This search looks for the share of In replaced by Ga that brings the bulk modulus of InP (zinc blende) to 71.9 GPa (tolerance 0.9 GPa). Calculations use PBE in VASP. The available settings are limited to 0, 25, 50, 75 and 100 %, and the answer must be sought among these.

At 25 % the first run comes out at 63.0 GPa. That falls short, but one run isn't enough to pick a direction. At 0 % we get 59.7 GPa. Drawing a straight line through the last two points puts the target near 92 %. So next is 100 %: 78.2 GPa. A straight line through the last two runs hits the target at about 66 %. The nearest available setting is 75 %, which gives 71.5 GPa. Close enough to 71.9 GPa, so we're done.